**Strain along [0001] under uniaxial stress as a control on the volume per atom of CaBe2As2 (P-3m1)**

We ask at which strain along [0001] under uniaxial stress the volume per atom of CaBe2As2 (P-3m1) reaches 17.82 Å³, within 0.02 Å³, and answer this with r2SCAN calculations in VASP. Calculations are available only at the following settings: -2, -1, 0, +1 and +2 %.

Starting at 0 %, the result is 17.72 Å³. The current value is too low, and the physics offers a clear guide here: stretching a crystal usually gives it more volume. Following this, the search turns to +2 %, where the value is 17.95 Å³. A straight line through the last two runs reaches the target at about +0.9 %. The nearest available setting is +1 %, which gives 17.83 Å³. This meets the target of 17.82 Å³ within the tolerance, which concludes the search after three runs.